# Finding the thickness of a film with (110) faces that gives CdS (zinc blende) a chosen electron affinity

For CdS (zinc blende) we are looking for the thickness of a film with (110) faces that gives an electron affinity of 3.820 eV, with a tolerance of 0.030 eV. The calculations use HSE06@PBE in GPAW. The crystal structures were relaxed beforehand with PBEsol, and these calculations start from those structures. The settings we can run are 6.2, 10.3, 14.4 and 18.5 Å, and those are the only ones available to us.

At 14.4 Å, our first calculation comes out at 4.271 eV.
The value is above the target, and one point doesn't show us the direction. A second run at 6.2 Å gives 3.828 eV.
That falls within the tolerance, so we are done.